For SnO (single layer), runs with PBEsol in SIESTA were used to locate the biaxial strain in its plane that gives a band gap of 2.699 eV ± 0.010 eV. Calculations are available only at the following settings: -2, -1, 0, +1 and +2 %.

At 0 %, the initial calculation yields 2.961 eV.

This is above the target. Since one run does not show which direction to take, a second run is made at +2 %, giving 2.695 eV. The result is close enough to 2.699 eV, so no further runs are needed. The search took two runs.